### Which of the crystals of space group P4/mmm has the wanted entropy at 298 K?

Using PBE in Quantum ESPRESSO, we calculate the entropy at 298 K of 8 crystals of space group P4/mmm one at a time until one reaches 21.1 J/(K·mol of atoms), within 0.8 J/(K·mol of atoms).

From earlier calculations, each candidate has the following volume per atom:

```
candidate  volume per atom (Å³)
Na2BrCl                  25.480
Sr2SeS                   29.515
CaMgS2                   20.803
Sr2TeSe                  34.717
CaPbS2                   25.305
ScInN2                   12.278
MgZnO2                    9.905
Na2HF                    13.552
```

For crystals of space group P4/mmm, earlier results link a larger volume per atom to a higher entropy at 298 K in most cases. We let this steer the search.

We start with MgZnO2, whose entropy at 298 K comes out at 19.7 J/(K·mol of atoms).

That is too low, so we turn to a crystal with a larger volume per atom: ScInN2, with 12.278 Å³. It gives 21.6 J/(K·mol of atoms).

So this is the crystal we want. The search takes two runs in total.